To identify which of 11 point defects in crystals that contain iodine reaches a change in volume per atom of -3.2 %, within 0.2 %, the candidates are calculated in turn with SevenNet-l3i5 in SevenNet 0.13.0. The candidates are listed below together with their distance to the site's neighbours, taken from earlier calculations.

| candidate | crystal structure | defect | mean distance to neighbours (Å) |
|---|---|---|---|
| NaCa2TlI6 | Amm2 | Cl-doped, cell of 30 atoms | 3.10 |
| Ba2AgIO6 | Fm-3m | Te-doped, cell of 40 atoms | 1.97 |
| BaSrI2F2 | P2_1/m | O-doped, cell of 24 atoms | 2.60 |
| PbICl | Pnma | Se-doped, cell of 24 atoms | 2.85 |
| ThPbI5Br | Cc | Ta-doped, cell of 32 atoms | 2.77 |
| SrZrPI | R3m | Ca-doped, cell of 28 atoms | 2.80 |
| Cs2PtI6 | Fm-3m | 12.5% Ba | 3.94 |
| CuI | zinc blende | Br-doped, cell of 32 atoms | 2.57 |
| BaLi4Se2I2 | P4/mmm | 12.5% Cl | 2.59 |
| CsBa2PI2 | P-6m2 | S-doped, cell of 24 atoms | 3.44 |
| KI | rock salt | Cl-doped, cell of 32 atoms | 3.38 |

Among point defects in crystals that contain iodine, a smaller change in volume per atom is mostly seen where the distance to the site's neighbours is larger, according to earlier results. This guides the selection. For BaLi4Se2I2 with 12.5% Cl, taken first, the change in volume per atom is found to be -0.7 %. This is too high, so a crystal with a larger distance to the site's neighbours is taken next: S-doped CsBa2PI2, with 3.44 Å. It gives -3.2 %. The target is met by this crystal, so no further candidates are examined.